Among 12 crystals of space group Pm that contain selenium, is there one whose density comes to 6.146 g/cm³, within 0.100 g/cm³? The density of each candidate is worked out in turn, using LDA in CP2K.

Each candidate comes with a known mean atomic mass, listed here:

| candidate | mean atomic mass (u) |
|---|---|
| Sn6Te2Se3S | 103.04 |
| AlInTeSe | 87.09 |
| Pb6Te2Se3S | 147.28 |
| GeSnSe2 | 87.32 |
| Al4Te2SeS | 59.27 |
| Ge6Te2Se3S | 80.00 |
| SbAs3Te3Se3 | 96.62 |
| TiMoTe2Se2 | 92.83 |
| TiMoTeSe2S | 76.90 |
| Zn5HgSe6 | 83.44 |
| Fe2Te3Se | 95.58 |
| Fe2TeSe3 | 79.37 |

Among crystals of space group Pm that contain selenium, a higher mean atomic mass has usually gone hand in hand with a higher density. That pattern steers the search. Beginning with Al4Te2SeS, we obtain a density of 3.748 g/cm³. Since the value is below the target, a crystal with a higher mean atomic mass comes next. SbAs3Te3Se3, whose mean atomic mass is 96.62 u, yields 6.313 g/cm³. A straight line through the last two results puts the target at a mean atomic mass of about 94.19 u. The nearest of the remaining candidates is TiMoTe2Se2, at 92.83 u, and it gives 6.792 g/cm³. Contrary to the rule of thumb, TiMoTe2Se2 takes us further from the target, a reminder that the mean atomic mass is not the whole story. We carry on. Since the value is above the target, a crystal with a lower mean atomic mass comes next. Zn5HgSe6, whose mean atomic mass is 83.44 u, yields 6.085 g/cm³. This is the crystal being sought, so the search ends here.